For CdTe (P6_422), the strain along [0001] under uniaxial stress giving a transverse strain of 0.38 % (within 0.09 %) is determined by PBEsol calculations in Quantum ESPRESSO 7.5. Results can be obtained for -2, -1, +1 and +2 %, but not for intermediate or other settings.

A first run at +2 % gives −0.72 %. As the value is too low and a crystal that is stretched in one direction usually shrinks across it, the next run uses −1 %. The result is 0.44 %. This lies within the tolerance, and the search is complete.